At which thickness of a film with (110) faces does the surface energy of AlSb (zinc blende) come to 0.625 J/m², within 0.003 J/m²? The search answers this with PBEsol calculations in Quantum ESPRESSO. Calculations are available only at 4.4, 8.7, 13.1 and 17.5 Å.

At 13.1 Å, the first run gives 0.633 J/m².

This value is too high. One run does not show which way to go. A second run is therefore made at 4.4 Å. It gives 0.540 J/m².

The target lies between the results at 4.4 Å and 13.1 Å. The next run is at 8.7 Å, between the two. It gives 0.626 J/m².

At 8.7 Å the value of 0.626 J/m² lies close enough to 0.625 J/m². The search stops after three runs.